Target: a density of 12.46 g/cm³ for W (diamond), within 0.03 g/cm³. The pressure is varied. Runs use PBE in the unnamed plane-wave code. Runs are available only at -2, -1, 0, 0.3, 0.7, 1.5, 3, 5, 7.5 and 10 GPa.

At 0 GPa, the first run gives 12.33 g/cm³.

The value is too low, and pressure raises the density. So 0.7 GPa comes next. It gives 12.40 g/cm³.

A straight line through the two latest runs meets the target at about 1.30 GPa. At 1.5 GPa, the nearest setting, the run gives 12.48 g/cm³.

That is close enough to 12.46 g/cm³. Search done after three runs.